## A crystal with a wanted substitution energy among carbon-doped crystals

Suppose a substitution energy of 1.28 eV is required, within 0.10 eV. Which of 10 carbon-doped crystals provides it? We calculate candidates one at a time, using VASP with r2SCAN.

For each candidate, the change in volume per atom from earlier calculations is listed here.

```
candidate,crystal structure,defect,change in volume (%)
Nb3B2,P4/mbm,"C-doped, cell of 30 atoms",-0.56
Al4PN3,Pm,"C-doped, cell of 32 atoms",0.40
Si5Ge2,Imm2,"C-doped, cell of 28 atoms",-4.76
YScAlInN4,Cm,"C-doped, cell of 32 atoms",1.42
AlRe3,Cmcm,"C-doped, cell of 24 atoms",-3.53
GaN,zinc blende,"C-doped, cell of 32 atoms",0.67
GaInN2,R3m,"C-doped, cell of 28 atoms",0.66
Y2Sc3N5,Immm,"C-doped, cell of 30 atoms",0.82
Si2GeN4,Imma,"C-doped, cell of 28 atoms",1.18
SiGe5N8,Pm,"C-doped, cell of 28 atoms",1.33
```

For carbon-doped crystals, a larger change in volume per atom mostly goes with a higher substitution energy, as earlier results show. We use this to choose.

1. A first calculation on C-doped AlRe3 returns 2.95 eV.
2. To bring the result down, the search picks a crystal with a smaller change in volume per atom: C-doped Si5Ge2 (−4.76 %). It gives 1.30 eV.

Since this crystal meets the target, the search is complete after two runs.